The aim is to find, among 10 crystals of space group P6_3/mmc, one with a band gap of 3.1 eV (tolerance 0.1 eV). Each candidate is calculated in turn with LDA (VWN) in FLEUR. Relaxation of the structures was done earlier with PBEsol. Listed below is the mean atomic mass of each candidate, already known:

```
candidate  mean atomic mass (u)
Ti2InN                     56.1
GaInO3                     46.5
AlCuO2                     30.6
C                          12.0
MoN                        55.0
Na3P                       25.0
Pt                        195.1
Ti2CS                      35.0
LiTaSe2                    86.5
ZrBeSi                     42.8
```

Earlier results for crystals of space group P6_3/mmc show that those with a higher mean atomic mass mostly have a smaller band gap, which guides the choice. We start with Na3P, which gives 0.4 eV. Too low. Next is C, with the lower mean atomic mass of 12.0 u, giving 3.1 eV. That is within tolerance. This crystal is the one looked for, and the search ends.